### Searching films with (010) faces that contain selenium for a given surface energy

Among 9 films with (010) faces that contain selenium, one is sought whose surface energy is 0.271 J/m², within 0.040 J/m². Each candidate is calculated in turn, using PBEsol in Quantum ESPRESSO.

Earlier calculations give the mean nearest-neighbour distance for every candidate. They are listed below.

| candidate | crystal structure | film | mean nearest-neighbour distance (Å) |
|---|---|---|---|
| Pb6Te3Se2S(010) | C2/m | 13.2 Å | 2.9020 |
| MgZn2Se3(010) | Imm2 | 12.2 Å | 2.4280 |
| Ir2Se3(010) | Pbcn | 12.6 Å | 2.4211 |
| Cd3Te2Se(010) | Imm2 | 6.7 Å | 2.6808 |
| Sb4Te3Se3(010) | C2/m | 4.1 Å | 2.6407 |
| Pb5SeS4(010) | Immm | 11.9 Å | 2.7605 |
| MgCd3Se2S2(010) | Cm | 4.2 Å | 2.4499 |
| Cd3SeS2(010) | Imm2 | 6.3 Å | 2.4922 |
| Ti9Se2(010) | Pbam | 15.3 Å | 2.6277 |

For films with (010) faces that contain selenium, a larger mean nearest-neighbour distance mostly goes with a lower surface energy. The search uses this as a guide. The search begins with Pb5SeS4(010), which gives 0.219 J/m². The result is too low. The next candidate is Cd3Te2Se(010), with a smaller mean nearest-neighbour distance of 2.6808 Å. It gives 0.295 J/m². So this crystal meets the target of 0.271 J/m². The search stops.